We want the biaxial strain in the (001) plane that brings the band gap of Na2Se (antifluorite) to 1.913 eV, allowing 0.009 eV either way. Calculations with PBE in VASP settle this. We can only run the calculation at 0, +1, +2 and +3 %.

To begin with, we calculate at 0 % and get 2.024 eV.
A first run at the outermost setting gave a value that was too high. The only way to go from there is toward the other end, so we tried +2 % next and got 1.910 eV.
That is inside the tolerance for a target of 1.913 eV, so we stop after two runs.
An interpolation between the runs suggests that exactly 1.913 eV corresponds to about +1.95 %.